We want to find the strain along [010] under uniaxial stress at which Ge6TeSe5 (C2/m) has a uniaxial stress of −0.227 GPa, to within 0.050 GPa, using MACE-MPA-0 in MACE. The calculations can only be carried out at -1, -0.5, +0.5 and +1 %, so the answer has to come from among these settings.

Starting from −1 %, the result is −0.516 GPa. Our current value is too low. Physics points the way here: more stretching needs more tensile stress. Following that, we moved to +0.5 % and obtained 0.260 GPa. Fitting a straight line through the two most recent results gives about −0.44 %, and the nearest setting, −0.5 %, yields −0.258 GPa. With −0.258 GPa at −0.5 %, the target of −0.227 GPa is met, and the search ends after three runs.

Here is the full list of runs from this page, kept in the order we ran them.

| strain (%) | uniaxial stress (GPa) |
|---|---|
| −1 | −0.516 |
| 0.5 | 0.260 |
| −0.5 | −0.258 |